Selecting a crystal with a prescribed maximum zone-centre phonon frequency without LO shift from crystals that contain tungsten

The task is to identify which of 13 crystals that contain tungsten reaches a maximum zone-centre phonon frequency without LO shift of 1026 cm⁻¹ within 30 cm⁻¹. Calculations with PBE in VASP treat one candidate at a time. The table below lists the mean nearest-neighbour distance of every candidate, taken from earlier calculations.

| candidate | structure | mean nearest-neighbour distance (Å) |
|---|---|---|
| WC | NiAs type | 2.22 |
| PtIrW2 | Pmm2 | 2.76 |
| TiNiRuW | P4mm | 2.55 |
| WMoN2 | Pnnm | 2.18 |
| Ta2WN3 | P-62m | 2.07 |
| RhW | P4/mmm | 2.75 |
| TiWO4 | P2/c | 1.95 |
| TaWGe2 | P4/mmm | 2.60 |
| WO3 | P-42_1m | 1.81 |
| CrWSi4 | Cmmm | 2.55 |
| WSiC2 | R3m | 1.94 |
| Al3W | I4/mmm | 2.71 |
| CaWO4 | I4_1/a | 1.92 |

Among crystals that contain tungsten, a larger mean nearest-neighbour distance mostly goes with a smaller value of maximum zone-centre phonon frequency without LO shift, according to earlier results. The search makes use of this.

First, TaWGe2 is calculated, giving a maximum zone-centre phonon frequency without LO shift of 257 cm⁻¹. This result is too low, so the next candidate has a smaller mean nearest-neighbour distance: WO3, with 1.81 Å. It gives 1015 cm⁻¹. This crystal fulfils the condition, which concludes the search.